The question: at which pressure does the mean nearest-neighbour distance of CoWP (Pnma) reach 2.227 Å, within 0.001 Å? Calculations with r2SCAN in VASP answer it. Only the settings 0, 3, 6 and 12 GPa are open to us.

We begin at 0 GPa. The result is 2.231 Å.

At this point the value is too high. A known fact helps here: pressure usually brings the atoms closer together. It points the search toward 3 GPa. The value for 3 GPa is 2.227 Å.

That result is close enough to the target of 2.227 Å. The search stops here.